For SiGe (zinc blende), the biaxial strain in the (001) plane is varied until the minimum optical phonon frequency comes within 0.70 cm⁻¹ of 311.51 cm⁻¹. All runs use MACE-MPA-0 in MACE 0.3.16. The settings that can be computed are -1, -0.5, +0.5 and +1 %.

The first calculation is done at -1 %. It gives 321.60 cm⁻¹. The first run sat at the edge of the available settings. It came out too high. Settings on only one side are left to try. The run with +0.5 % gives 311.49 cm⁻¹. This lies close enough to the target of 311.51 cm⁻¹. The search stops after two runs.